The question here is at which share of Mo replaced by W the lattice parameter a of Mo (bcc) reaches 3.168 Å, within 0.001 Å. Calculations with r2SCAN in VASP answer it. One thing to be aware of is that the setting cannot be varied freely. Runs are possible at 0, 25, 50, 75 and 100 % and at no other values.

The first run, at 50 %, gives 3.164 Å. Too low so far. To see which way the value moves, a second run was made at 75 %, with the result 3.168 Å. This result is within the tolerance, which ends the search.